On the biaxial strain in the (10-10) plane required for a prescribed volume per atom of TeO3 (R-3c)

For TeO3 (R-3c), the biaxial strain in the (10-10) plane is sought at which the volume per atom comes to 11.656 Å³, with a tolerance of 0.030 Å³. The runs are r2SCAN calculations performed in the unnamed code. The set of settings at which runs are possible is limited to -1.6, -0.8, 0, +0.8 and +1.6 %.

The first run, at 0 %, gives 11.539 Å³. The current value is too low. It is known that stretching a crystal usually gives it more volume. The search therefore moves to +1.6 %, which yields 11.814 Å³. A linear estimate from the last two runs gives about +0.68 %. Since +0.8 % is the nearest available setting, it is used next, yielding 11.675 Å³. This value meets the target of 11.656 Å³ within the tolerance, and no further run is needed.